### Selection of a crystal with a given ionisation energy from a set of films that contain silicon

Calculations with PBE in CP2K are used to find, among 16 films that contain silicon, a crystal whose ionisation energy equals 4.05 eV to within 0.20 eV. Only one candidate is calculated at a time.

Values of band gap from earlier calculations are given below for all candidates.

```
candidate          crystal structure              film  band gap (eV)
SiGe2Pb(11-20)                  P3m1             4.2 Å            0.4
Si3N4(0001)                   P6_3/m             5.8 Å            2.4
SnSiO4(110)                   C222_1             5.3 Å            2.5
BaSiN2(001)                     Cmce             7.6 Å            1.6
Mg2ZnSi3N6(010)                   Cm             9.2 Å            1.4
GeSiC2(110)                    I-42d  11.1 Å, H-capped            2.1
Si3Sn(11-20)                    P3m1  12.2 Å, H-capped            0.9
SiGeO4(110)                   I4_1md             8.6 Å            2.5
TaSi2BiO8(100)                 I-4m2             6.9 Å            2.9
Si2GeSnC2(11-20)                P3m1             7.1 Å            0.2
TiSiC2(11-20)                   P3m1             4.9 Å            0.4
SiGe(10-10)                 wurtzite  13.5 Å, H-capped            0.8
K2Si2Pb2O7(10-10)                P-3             9.9 Å            3.1
HfSiO4(100)                    I-4m2             3.7 Å            3.8
SiGeN2O(100)                    P2_1             4.8 Å            2.7
Si2Sn(11-20)                   P-3m1   8.3 Å, H-capped            1.3
```

For films that contain silicon, a larger band gap has been found in earlier results to go mostly with a higher ionisation energy, and the selection was guided accordingly.

The calculation for Si2Sn(11-20), chosen as the first candidate, gives 4.63 eV. Since the value is too high, the search moves to a smaller band gap. For SiGe(10-10), with 0.8 eV, 4.07 eV is obtained. As this value lies within the tolerance of the target, the search among the crystals was concluded with this candidate.